We have 12 films with (11-20) faces. We want one with an ionisation energy of 2.6 eV, give or take 0.1 eV. Each candidate is calculated in turn with optB88-vdW in CP2K. These calculations use structures that were relaxed with r2SCAN.

For each candidate, earlier calculations provide the band gap. These values are collected below.

```
candidate         crystal structure   film  band gap (eV)
GaCuO2(11-20)                  R-3m  5.9 Å           0.61
BaAgAs(11-20)              P6_3/mmc  4.5 Å           0.74
Sr2Au2AsP(11-20)              P-6m2  8.8 Å           0.42
CdSnAs2(11-20)                 R-3m  4.0 Å           1.26
SrBi2O6(11-20)                P-31m  5.6 Å           0.92
ZnHgSeS(11-20)                 P3m1  8.1 Å           1.36
SnPb4Te5(11-20)                R-3m  9.1 Å           0.82
Sc3AlN4(11-20)                 R-3m  6.2 Å           1.22
ZnCd4Te5(11-20)                 R3m  9.1 Å           1.55
Cs2O(11-20)                    R-3m  6.2 Å           0.72
NaSbO3(11-20)                   R-3  5.3 Å           2.34
Al4PN3(11-20)                  P3m1  6.5 Å           1.59
```

For films with (11-20) faces, band gap and ionisation energy tend to rise together. A larger band gap mostly means a higher ionisation energy. This trend steers the search. We start with NaSbO3(11-20). The result is 7.0 eV. The last result is too high. So the next candidate has a smaller band gap: Cs2O(11-20), at 0.72 eV. It gives 2.6 eV. The target is met by Cs2O(11-20), at 2.6 eV. This took two runs.